The question here is which of the 16 crystals of four elements comes to a band gap of 2.800 eV, to within 0.200 eV. Calculations are done one candidate at a time, with rSCAN in GPAW. All structures were relaxed with PBEsol in an earlier step, and were not relaxed again for these calculations. The candidates and their previously known mean atomic mass are listed here.

```
candidate,structure,mean atomic mass (u)
AlGa2InO6,P-3m1,37.72
Li2GeTeO6,R3,31.01
Al2Ga3InAs6,P31m,68.96
Lu2AlGaO6,R3,54.26
NaLiBi2O6,R3,54.39
AlGa3SbAs3,Cm,72.83
SrCaLi2H6,P4/mmm,14.76
BaSrLi2H6,P4/mmm,24.49
AlGaCu2Te4,I-4,91.77
Co2NiSiGe,P3m1,55.45
Ga3SbAs3P,Pm,73.33
AlBPN,Pmc2_1,20.69
NaLiNb2O6,R3,31.17
TiFe2BiO6,R3,46.45
Cd2SiGeO6,R3,42.15
LiIn2CuTe4,I-4,101.32
```

For crystals of four elements, earlier results link a higher mean atomic mass to a smaller band gap in most cases, so candidates were chosen with this in mind.

Starting with LiIn2CuTe4, the calculated band gap is 1.033 eV. The value is below the target, so AlGa3SbAs3 is chosen for its lower mean atomic mass of 72.83 u. Its result is 0.811 eV. Contrary to the rule of thumb, AlGa3SbAs3 ended up further from the target. Evidently mean atomic mass is not all that counts. The search goes on. As the result falls short of the target, the next candidate has a lower mean atomic mass. Cd2SiGeO6 (42.15 u) yields 2.640 eV. This crystal meets the target within the tolerance, and the search finished after three runs.